## Fermi velocity of TiN (rock salt) tuned by biaxial strain in the (001) plane

Calculations with PBEsol in VASP were used to find the biaxial strain in the (001) plane that brought the Fermi velocity of TiN (rock salt) to 7.07 ×10⁵ m/s, within 0.01 ×10⁵ m/s. Settings available for the runs: -0.75, 0, +0.75 and +1.5 %. Nothing in between could be run.

The first run, at 0 %, gave 7.27 ×10⁵ m/s. Too high. With only one point the direction was not known, so a second run followed at +0.75 %, giving 7.17 ×10⁵ m/s. Fitting a straight line to the last two runs gave about +1.50 %. The closest setting on hand, +1.5 %, was run next and gave 7.07 ×10⁵ m/s. The result lay within the tolerance, so the search stopped there.